CrSi2 (P6_222): vary strain along [0001] under uniaxial stress until the volume per atom is 11.593 Å³ (tolerance 0.010 Å³). Calculated with PBEsol using VASP 6.6.1. Runs are available only at 0, +1, +2 and +3 %.

First run at +1 % gives 11.654 Å³. The result is too high, and stretching a crystal usually gives it more volume. That points to 0 %, which was run next and gives 11.588 Å³. This is within the tolerance around the target of 11.593 Å³, so the search ends here after two runs. Interpolated setting for exactly 11.593 Å³: about +0.08 %.